I searched for the thickness of a film with (110) faces that gave InPd (CsCl type) a work function of 4.621 eV within 0.006 eV, calculating each setting with PBEsol in VASP. The calculations could only be run at 6.9, 9.2, 11.5 and 13.8 Å.

The starting point was 11.5 Å, and the run there gave 4.600 eV. This was too low. With only one result I could not tell which way to move, so the second run was at 6.9 Å, giving 4.509 eV. The last step had gone the wrong way, so the next run was at 13.8 Å, on the other side. It gave 4.620 eV. The result was within the tolerance, which ended the search after three runs.